This entry tracks a search over biaxial strain in the (100) plane for Al6FeMo (C2/m). The target is a strain normal to the plane of -1.4 % within 0.2 %, and each run uses PBEsol in VASP. Available settings for the runs: -2.4, -1.2, +1.2 and +2.4 %, and no others.

Starting point +1.2 % yields -0.8 %. Result too high at this point. It is known that a crystal that is stretched in a plane usually gets thinner across it. Following that, +2.4 % was tried and gave -1.5 %. Close enough to -1.4 %. Done after two runs.